Task: find which of 9 crystals that contain germanium had a minimum direct gap of 3.00 eV, within 0.10 eV. The minimum direct gap was calculated with PBE in Quantum ESPRESSO 7.5, one candidate at a time. The table below records the formation energy of the candidates, taken from earlier calculations.

| candidate | formation energy (eV/atom) |
|---|---|
| SiGeO4 (P2_12_12) | -2.023 |
| Ge2SnO6 (C222) | -1.437 |
| ZrHfTiGeO8 (I-4) | -2.908 |
| NaAgGeO3 (Pmm2) | -1.192 |
| Si2GeC5 (Cm) | 0.270 |
| ZrHfGe2O8 (I-4m2) | -2.554 |
| Si3Ge (Cmcm) | 0.017 |
| Si3Ge7 (R3m) | 0.020 |
| Ti3Pt3SiGe2 (P3m1) | -0.893 |

Among crystals that contain germanium, a higher formation energy had mostly gone with a smaller minimum direct gap in earlier results. The search was steered by this.

First candidate: Si2GeC5. Its minimum direct gap came out as 1.74 eV.

To bring the value up toward the target, a lower formation energy was tried: Ti3Pt3SiGe2, at -0.893 eV/atom, which gave 1.33 eV.

The result for Ti3Pt3SiGe2 moved away from the target, against the rule of thumb, so the formation energy was not all that counted. The search went on. Since the value was too low, the next candidate needed a lower formation energy. ZrHfGe2O8, at -2.554 eV/atom, was run and gave 4.14 eV.

A straight line through the last two results put the target at a formation energy of about -1.880 eV/atom. Of those left, SiGeO4 came nearest (-2.023 eV/atom) and gave 3.00 eV.

That matched the target of 3.00 eV within the tolerance, and the search among crystals stopped here.